For Ba2ZrSnO6 (Fm-3m), we look for the pressure at which the lattice parameter a comes to 8.260 Å, allowing 0.006 Å either way. We use rigid-ion Morse in LAMMPS for each calculation. Only the settings 0, 2, 4, 6 and 8 GPa can be used for the runs, so we have to pick from this list.

The first run, at 0 GPa, gives 8.320 Å.

So far the value is too high. Here some physics helps: pressure usually shortens the lattice parameters. Following that, we try 4 GPa and get 8.256 Å.

That is close enough to the target of 8.260 Å, so the search stops here after two runs.